Finding the share of Sn replaced by Hf that gives SiGeSn2O8 (Immm) a chosen density

For SiGeSn2O8 (Immm), the question is at which share of Sn replaced by Hf the density reaches 7.37 g/cm³, within 0.08 g/cm³. Calculations with MACE-MPA-0 in MACE 0.3.16 answer it one run at a time. Only the following settings can be computed: 0, 25, 50, 75 and 100 %.

At 75 %, the starting point, the result is 7.21 g/cm³. This falls short of the target. One result alone cannot tell us the direction to go, so we try 25 % next and get 6.44 g/cm³. That step moved the result away from the target. Turning around, we try 100 % and get 7.59 g/cm³. Two adjacent settings, 75 % and 100 %, produce results on opposite sides of 7.37 g/cm³, but both are too far from it to count. The search therefore finds no suitable setting. The closest result belongs to 75 %, at 7.21 g/cm³, and linear interpolation between the two puts the target near 86 %.